Reaching a target density for Ti3Al3RhRu5 (P4mm) by adjusting the strain along [100] under uniaxial stress

We want the density of Ti3Al3RhRu5 (P4mm) to equal 8.04 g/cm³, within 0.01 g/cm³. The setting we vary is the strain along [100] under uniaxial stress. Each run is a PET-OMat-S calculation in UPET 0.3.1. Only the following settings can be chosen for a run: 0, +1.5, +3 and +4.5 %.

The first run is at 0 %. It gives 8.15 g/cm³. The current value is too high. Here the physics helps, since stretching a crystal usually lowers its density. The next setting is therefore +1.5 %. It gives 8.10 g/cm³. The last two runs define a straight line. That line hits the target near +3.3 %. We run at +3 %, the nearest setting, and obtain 8.04 g/cm³. The result is close enough to the target of 8.04 g/cm³. We can stop the search now.